### Picking a crystal by its ionisation energy among films that contain oxygen

Out of 10 films that contain oxygen, we want the one with an ionisation energy of 6.07 eV, give or take 0.09 eV. Each candidate gets its own r2SCAN run in the unnamed code. Each candidate has a known mean nearest-neighbour distance from earlier calculations. They are listed below.

| candidate | crystal structure | film | mean nearest-neighbour distance (Å) |
|---|---|---|---|
| AmRbO2F2(11-20) | R-3m | 4.2 Å | 2.15 |
| RbReO4(001) | I4_1/a | 6.5 Å | 1.92 |
| SrSnO3(001) | Pnma | 5.7 Å | 2.08 |
| Li3AlGa2O6(010) | Cm | 13.8 Å | 1.78 |
| Mg2ZnCdO4(11-20) | P3m1 | 6.7 Å | 1.94 |
| SnO2(101) | rutile | 13.3 Å | 2.03 |
| Si6SeO11(10-11) | – | 14 Å, Se at the surface | 1.66 |
| SiO2(10-11) | – | 14 Å, O at the surface | 1.59 |
| Si6SO11(10-11) | – | 14 Å, S at the surface | 1.63 |
| ThZrTiO6(010) | Cm | 5.8 Å | 1.95 |

For films that contain oxygen, a larger mean nearest-neighbour distance mostly goes with a lower ionisation energy. That is what earlier results show. So it guides our choice. For Si6SO11(10-11), the ionisation energy is 6.70 eV. That's our starting point. That's above the target. We go for a larger mean nearest-neighbour distance: Li3AlGa2O6(010), with 1.78 Å. Result: 6.12 eV. Good. This is the crystal we wanted.